The question is which of 12 crystals that contain manganese has a net spin moment per atom of 0.468 μB, within 0.050 μB. The net spin moment per atom is calculated for one candidate at a time with PBE in FLEUR. Structural relaxation was done separately with LDA, and the relaxed structures were used as input. Values of density of states near the Fermi level known from earlier calculations are listed below for each candidate:

```
candidate           DOS within 0.2 eV of the Fermi level (states/eV per atom)
MnAl (CsCl type)                                                         0.98
MnCrGa2 (Heusler)                                                        0.59
MnCrGe2 (Heusler)                                                        0.56
MnNiP (P-62m)                                                            0.59
MnFe (CsCl type)                                                         1.04
TiMnPb2O6 (P4/mmm)                                                       0.12
Mn2Al2SnPb (P4mm)                                                        0.62
MnZn3 (Cu3Au type)                                                       0.50
MnSe (rock salt)                                                         0.65
Mn3GaN (Pm-3m)                                                           0.62
Mn2FeCo (Pmmm)                                                           1.26
MnSi (P2_13)                                                             0.66
```

Among crystals that contain manganese, density of states near the Fermi level and net spin moment per atom mostly rise together according to earlier results. This trend was used to pick the next candidate. The first candidate is MnCrGa2, for which a net spin moment per atom of 1.044 μB is obtained. To bring the result down, TiMnPb2O6 was tried, having a lower density of states near the Fermi level of 0.12 states/eV per atom. It gives 0.301 μB. The value is too low. A candidate with a higher density of states near the Fermi level, MnZn3 at 0.50 states/eV per atom, was calculated next and yields 0.486 μB. This crystal is thus the one that was sought, found after three runs.